## CdTe (zinc blende): setting the density by biaxial strain in the (001) plane

Target: a density of 5.555 g/cm³ for CdTe (zinc blende), within 0.008 g/cm³. The setting varied is biaxial strain in the (001) plane, and each run uses r2SCAN in VASP 6.6.1. No settings other than -1.5, 0, +1.5 and +3 % are available for calculation.

First run: 5.652 g/cm³ at 0 %.

Current value: too high. As stretching a crystal usually lowers its density, the search turns to +1.5 %, which returns 5.601 g/cm³.

A straight line through the last two runs reaches the target at about +2.9 %. The nearest available setting is +3 %, which gives 5.560 g/cm³.

The result is close enough to the target, and no further runs are needed.